### Searching crystals of space group R3m for a given maximum zone-centre phonon frequency without LO shift

One candidate at a time, PBE calculations in the unnamed plane-wave code give the maximum zone-centre phonon frequency without LO shift of 17 crystals of space group R3m until one reaches 287.8 cm⁻¹, within 30.0 cm⁻¹. For each candidate, earlier calculations have already given the mean nearest-neighbour distance:

```
candidate    mean nearest-neighbour distance (Å)
InTlP2                                    2.5980
Si4SnC5                                   1.9121
Ga5As2P3                                  2.4035
Hg5Te2S3                                  2.6413
ScZnTlO4                                  2.0711
Si4GeC5                                   1.9042
LuScPt2Bi2                                2.8329
Zr2Hf2N3                                  2.2643
InAlN2                                    1.9871
CaZnAsI                                   2.7892
AlGa2In2As5                               2.5312
SnPbTeS                                   3.0181
SiPb3                                     2.8030
Bi5Sb3                                    3.0366
Zr2HfNb2N5                                2.2442
CdHgTeSe                                  2.7483
EuCdTeS                                   2.9116
```

For crystals of space group R3m, a larger mean nearest-neighbour distance has mostly come with a lower maximum zone-centre phonon frequency without LO shift in earlier results, and the choice uses this.

1. A first run on Zr2Hf2N3 returns a maximum zone-centre phonon frequency without LO shift of 536.5 cm⁻¹.
2. The last result is above the target, so the search moves to a larger mean nearest-neighbour distance. Hg5Te2S3, with 2.6413 Å, gives 249.0 cm⁻¹.
3. A straight line through the last two results puts the target at a mean nearest-neighbour distance of about 2.5904 Å. Closest among those left is InTlP2 (2.5980 Å), which gives 298.4 cm⁻¹.

Done in three runs: this crystal is the one that was looked for.